Calculations with PBE in VASP 6.6.1 are used to establish the biaxial strain in the (001) plane that gives LuFe2O4 (C2/m) an in-plane stress of −2.41 GPa, to within 0.40 GPa. Only the settings -2, -1, +1 and +2 % can be used for runs.

The first run, at +1 %, gives 2.06 GPa. So far the value is too high. It is known that more stretching needs more tensile stress, and the search is therefore moved to −1 %, where −2.18 GPa results. The target of −2.41 GPa is thus reached at −1 %, with −2.18 GPa.